Target: a density of 4.49 g/cm³, within 0.10 g/cm³. Candidates: 12 crystals that contain phosphorus. Method: PET-MAD-S 1.6 in UPET 0.3.1, one candidate per run. For each candidate, the known mean atomic mass is given below.

```
candidate     structure  mean atomic mass (u)
Lu2Sc2As3P       I4/mmm                 86.95
CsTi2PC            P4mm                 54.33
Hg2PH               R3m                108.29
GaIn3As2P2        P-4m2                 78.25
GaInP2               Cm                 61.62
Ga4As3P            Amm2                 66.83
Al3As2P              Cc                 43.63
GaP         zinc blende                 50.35
Ga5InP6              Cm                 54.11
AlPO4              P2_1                 20.33
In4As2PN          P-42m                 81.76
In3As2P            C222                 87.55
```

This trend holds for crystals that contain phosphorus in earlier results: a higher mean atomic mass mostly means a higher density. It guides the next choice.

The search begins with Hg2PH, which gives 8.77 g/cm³. Too high, so a crystal with a lower mean atomic mass is tried: GaP, at 50.35 u, which gives 4.13 g/cm³. A straight line through the last two results puts the target at a mean atomic mass of about 54.85 u. Of the remaining candidates, CsTi2PC comes nearest, at 54.33 u. It gives 3.70 g/cm³. Against expectation, CsTi2PC moved the result away from the target. Mean atomic mass is only part of the picture. The search continues. Since the value is too low, we try Ga4As3P. Its mean atomic mass of 66.83 u is higher. The result is 5.01 g/cm³. The last two results suggest, by a linear estimate, a mean atomic mass of about 61.87 u. GaInP2 is closest among those left, at 61.62 u. It yields 4.48 g/cm³. This crystal is the one sought, and the search stops.